### Finding the strain along [110] under uniaxial stress at which K2InTl (F-43m) reaches a target volume per atom

At which strain along [110] under uniaxial stress does the volume per atom of K2InTl (F-43m) come to 34.577 Å³, within 0.010 Å³? This was determined from PBE calculations in VASP 6.6.1. Only the settings -2.4, -1.6, -0.8 and 0 % are accessible in the present set of runs.

At -2.4 %, the initial calculation yields 34.341 Å³. At this stage the result was too low. It is known that stretching a crystal usually gives it more volume, so -0.8 % was chosen next, giving 34.472 Å³. At 0 %, the setting closest to the linear estimate of +0.48 %, the result is 34.576 Å³. The result agrees with the target of 34.577 Å³ within the tolerance, so the search stopped here.

The runs described above are listed below in the order in which they were performed.

| strain (%) | volume per atom (Å³) |
|---|---|
| -2.4 | 34.341 |
| -0.8 | 34.472 |
| 0 | 34.576 |